To find a band gap of 0.71 eV, within 0.10 eV, among 13 crystals that contain nitrogen, I ran PBE calculations in GPAW for one candidate after another. Structural relaxation was carried out separately, with PBEsol, prior to these calculations. Below, the candidates are listed with their mean atomic mass, known in advance.

| candidate | mean atomic mass (u) |
|---|---|
| TaVCN (Pmm2) | 64.5 |
| In2PN (Pmn2_1) | 68.7 |
| Y2ScBN4 (P2/m) | 36.2 |
| Ga3AlN4 (Cc) | 36.5 |
| V3Al3N8 (Pm) | 24.7 |
| LiAgH4N2 (Fdd2) | 18.4 |
| TaVN2 (P321) | 65.0 |
| TaNb2N3 (P-3m1) | 68.1 |
| AlGaIn2N4 (Cm) | 47.8 |
| Si3Ge2PbN8 (Pm) | 39.2 |
| Sn3N4 (P31c) | 58.9 |
| AlGa3As2N2 (Cmm2) | 51.8 |
| HfGe5N8 (I-4) | 46.7 |

Among crystals that contain nitrogen, a higher mean atomic mass has generally gone together with a smaller band gap in earlier results. The selection here is guided accordingly.

Starting with Ga3AlN4, the result is 2.56 eV.

That is too high, so the next candidate should have a higher mean atomic mass: TaNb2N3, at 68.1 u. It gave 0.00 eV.

Draw a straight line through the last two points. It reaches the target at a mean atomic mass of roughly 59.3 u. Sn3N4, at 58.9 u, is the closest match left. It gives 0.35 eV.

A linear estimate from the last two results points to a mean atomic mass near 49.4 u. The closest remaining candidate is AlGaIn2N4, at 47.8 u, which gives 0.70 eV.

That matches the target of 0.71 eV, so this crystal is the one looked for.